This section finds the biaxial strain in the (001) plane giving K2Te (antifluorite) a minimum direct gap of 2.22 eV, within 0.01 eV, using WC calculations in GPAW 26.7.0. The permitted settings are -2, -1, 0, +1 and +2 %. No other values can be requested.

Starting value: 2.31 eV at -2 %. After the first run, at a boundary setting, the value exceeded the target. The search continues on the one remaining side with 0 %, which yields 2.27 eV. From the last two points, a straight line predicts the target at about +2.5 %. Running at +2 %, the nearest available value, gives 2.18 eV. The last two runs, joined by a straight line, give an estimate of +1.1 %. At +1 %, the nearest setting available, the result is 2.22 eV. The result matches 2.22 eV within the tolerance. The search ends after four runs.